# A target Young's modulus among crystals that contain oxygen

This section searches 11 crystals that contain oxygen for a Young's modulus of 176.3 GPa within 3.0 GPa. Each candidate is calculated in turn with MACE-MPA-0 in MACE. The table below collects the volume per atom of every candidate from earlier calculations.

\begin{tabular}{lr}
\hline
candidate & volume per atom (Å³) \\
\hline
CaNbSO2 (P4/mmm) & 16.115 \\
ZrHfSiGeO8 (P2) & 10.417 \\
ZrSiN2O (Cc) & 15.626 \\
HfTi2WO8 (Cm) & 13.560 \\
GdYO2 (R3m) & 19.233 \\
BaNbAsO6 (P312) & 15.370 \\
Li2ZrMoO6 (R3) & 11.260 \\
Ge3N2O3 (Cmc2\_1) & 11.297 \\
RbLiBi2O6 (R3) & 14.942 \\
ScGaBi2O6 (R-3) & 13.395 \\
ZrPbSeO2 (P4/mmm) & 19.756 \\
\hline
\end{tabular}

Earlier results for crystals that contain oxygen show that those with a larger volume per atom mostly have a lower Young's modulus. This guides the choice of candidates.

1. For the first candidate, ZrPbSeO2, the calculation yields 118.2 GPa.
2. This is too low, so we turn to a crystal with a smaller volume per atom: ZrSiN2O, with 15.626 Å³, which gives 105.3 GPa.
3. With ZrSiN2O, the search moves away from the target instead of toward it, so the volume per atom is not the only factor. To bring the result up, we take a crystal with a smaller volume per atom, namely ZrHfSiGeO8 at 10.417 Å³. Its result is 239.4 GPa.
4. From a linear estimate through the last two results, the target lies at a volume per atom of about 12.868 Å³. The closest remaining crystal, ScGaBi2O6 (13.395 Å³), gives 141.0 GPa.
5. A straight line through the last two results crosses the target at a volume per atom near 12.327 Å³. We therefore calculate Ge3N2O3, whose volume per atom of 11.297 Å³ is closest, and get 176.7 GPa.

The result matches the target within the tolerance, which identifies this crystal as the one sought.